# Which of the crystals that contain magnesium reaches a target reflectance at 589 nm

We search among 10 crystals that contain magnesium for one with a reflectance at 589 nm of 27.80 % within 0.70 %, computing one candidate at a time with HSE06 in VASP 6.6.1.

Earlier calculations give the band gap for every candidate, as the following table shows.

```
candidate,structure,band gap (eV)
Mg2InAgS4,I-42m,2.9
Mg4ZnHgO6,P-3m1,2.6
MgBeGe2P4,I-4,2.0
MgO,rock salt,6.6
Mg4ZnSnO6,P-3m1,0.8
MgP4,P2_1/c,1.2
Mg3BeGe4P8,C2,1.8
Mg3BN3,P4/mmm,1.3
MgCuAgSiSe4,I-4,1.9
MgAs3P,Pc,0.7
```

Among crystals that contain magnesium, a larger band gap has mostly gone together with a lower reflectance at 589 nm in earlier results, and the search makes use of this. For Mg4ZnHgO6, the first candidate, we obtain a reflectance at 589 nm of 10.60 %. Since the result is too low, we go to a smaller band gap: MgAs3P, at 0.7 eV, gives 32.91 %. From a linear estimate through the last two points, the target lies at a band gap of about 1.1 eV. MgP4, at 1.2 eV, comes closest and returns 27.64 %. The value meets the target of 27.80 % within the tolerance, so this crystal is the one we want.